Find one of 13 crystals that contain tantalum whose longitudinal speed of sound is 4.5 km/s, within 0.1 km/s. You compute the candidates one after another using PET-OMAD-S in UPET.

Previous calculations supply the mean nearest-neighbour distance of all candidates, listed below.

```json
[
  {"candidate": "Ta3VW2N6", "structure": "Pmm2", "mean nearest-neighbour distance (Å)": 2.158},
  {"candidate": "TaNbWC3", "structure": "I4mm", "mean nearest-neighbour distance (Å)": 2.177},
  {"candidate": "BaTaO3", "structure": "cubic perovskite", "mean nearest-neighbour distance (Å)": 2.206},
  {"candidate": "TiTaCu2", "structure": "Pmmm", "mean nearest-neighbour distance (Å)": 2.670},
  {"candidate": "Ta3NbN4", "structure": "C2", "mean nearest-neighbour distance (Å)": 2.208},
  {"candidate": "TaB", "structure": "rock salt", "mean nearest-neighbour distance (Å)": 2.284},
  {"candidate": "ZrTaC2", "structure": "P-3m1", "mean nearest-neighbour distance (Å)": 2.260},
  {"candidate": "TaV3", "structure": "Fm-3m", "mean nearest-neighbour distance (Å)": 2.639},
  {"candidate": "TiTa4Mo5", "structure": "P4/mmm", "mean nearest-neighbour distance (Å)": 2.752},
  {"candidate": "KTaO3", "structure": "cubic perovskite", "mean nearest-neighbour distance (Å)": 2.158},
  {"candidate": "Ta2VC3", "structure": "Immm", "mean nearest-neighbour distance (Å)": 2.153},
  {"candidate": "TaNb2Ru3", "structure": "P4/mmm", "mean nearest-neighbour distance (Å)": 2.700},
  {"candidate": "TaNbMo2As8", "structure": "Cm", "mean nearest-neighbour distance (Å)": 2.562}
]
```

Earlier results for crystals that contain tantalum show that a larger mean nearest-neighbour distance mostly goes with a lower longitudinal speed of sound. We use this to choose the next candidate. For KTaO3, the first candidate, you obtain 7.1 km/s. Too high, so you choose TiTa4Mo5, whose mean nearest-neighbour distance is larger at 2.752 Å. The calculation gives 4.5 km/s. The value is close enough to 4.5 km/s, so this crystal is the answer.